## Protocol: finding a chosen effective electron mass within a set of crystals that contain aluminium

The effective electron mass is to be calculated with PBEsol in VASP, one crystal at a time, until one of 10 crystals that contain aluminium is found with a value of 0.28 mₑ, within 0.01 mₑ. Before the search starts, the minimum direct gap of the candidates is already available from earlier calculations. The values are collected here.

| candidate | structure | minimum direct gap (eV) |
|---|---|---|
| ScAlGa2Se6 | R3 | 0.835 |
| YAl5N6 | P2/m | 1.828 |
| Al8Sb4AsP3 | R3m | 0.336 |
| CaZrAl2O6 | P4/mmm | 2.416 |
| Al4GaBN6 | P3m1 | 3.503 |
| AlInO3 | Imma | 1.894 |
| Al3InSe6 | Cm | 0.979 |
| GaAlSb2 | Pmc2_1 | 0.442 |
| Al4GaN5 | R3m | 3.145 |
| NaLiAl2S4 | C222_1 | 3.437 |

In earlier results for crystals that contain aluminium, those with a larger minimum direct gap mostly also had a larger effective electron mass. This trend is used to decide which candidate to try next. The first run is for Al3InSe6 and gives 0.14 mₑ. Because the last result falls short of the target, AlInO3 is taken next for its larger minimum direct gap of 1.894 eV. Its result is 0.28 mₑ. This crystal is the one that was looked for, so the search ends here.